**Search for a target bulk modulus among crystals that contain aluminium**

Calculations with LDA in CP2K, made for one candidate at a time, are used to identify which of 10 crystals that contain aluminium has a bulk modulus of 65 GPa, within 5 GPa.

For each candidate, the formation energy is known from earlier calculations and is given here.

```json
[
  {"candidate": "ScAl3N4 (Pm-3m)", "formation energy (eV/atom)": -1.694},
  {"candidate": "ScAl3N4 (P-43m)", "formation energy (eV/atom)": -1.739},
  {"candidate": "Al4AsP3 (Pm-3m)", "formation energy (eV/atom)": -0.349},
  {"candidate": "Ca3Al (Fm-3m)", "formation energy (eV/atom)": -0.064},
  {"candidate": "Al3GaSb2As2 (Cmm2)", "formation energy (eV/atom)": -0.286},
  {"candidate": "AlCd (R-3m)", "formation energy (eV/atom)": 0.115},
  {"candidate": "Al4Bi2SbAs (P-42m)", "formation energy (eV/atom)": -0.138},
  {"candidate": "Al2GaSb2As (Imm2)", "formation energy (eV/atom)": -0.241},
  {"candidate": "AlSb2P3 (P-3m1)", "formation energy (eV/atom)": -0.012},
  {"candidate": "AlInO3 (R3c)", "formation energy (eV/atom)": -2.555}
]
```

Earlier results for crystals that contain aluminium show that those with a higher formation energy mostly have a lower bulk modulus, and this guides the choice.

Calculation begins with Ca3Al, which gives 29 GPa. This is too low, so a crystal with a lower formation energy comes next: Al4AsP3, whose formation energy is −0.349 eV/atom. It gives 104 GPa. A straight line through the last two results places the target at a formation energy of about −0.201 eV/atom. Of the remaining candidates, Al2GaSb2As comes closest (−0.241 eV/atom), and it gives 61 GPa. In total three runs were needed to find the crystal that was looked for.